For Si3SnC4 (P3m1), the mean nearest-neighbour distance depends on the biaxial strain in the (0001) plane. The aim is to find the setting that gives 1.9136 Å within a tolerance of 0.0007 Å, and PBEsol calculations in ABINIT 10.8.3 are used for this. It is assumed that runs are possible at 0, +1, +2 and +3 % and at no other settings.

The search is begun at 0 %, where 1.9046 Å is found.

It is known that stretching a crystal usually moves its atoms apart. With the current value too low, the setting is therefore moved to +2 %, and 1.9135 Å is obtained.

This value is accepted, as it lies within the tolerance of the target.